For TiNiSi (half-Heusler), the biaxial strain in the (110) plane giving a volume per atom of 13.89 Å³ within 0.04 Å³ is located with PET-MAD-S 1.6 calculations in UPET. Results can be obtained at -3.6, -2.4, -1.2 and 0 % and at no intermediate or additional settings.

At -2.4 %, a value of 13.65 Å³ is obtained. It is known that stretching a crystal usually gives it more volume. With the current value too low, -1.2 % was therefore chosen next, and 13.89 Å³ was obtained. This is within the tolerance, and the search ends.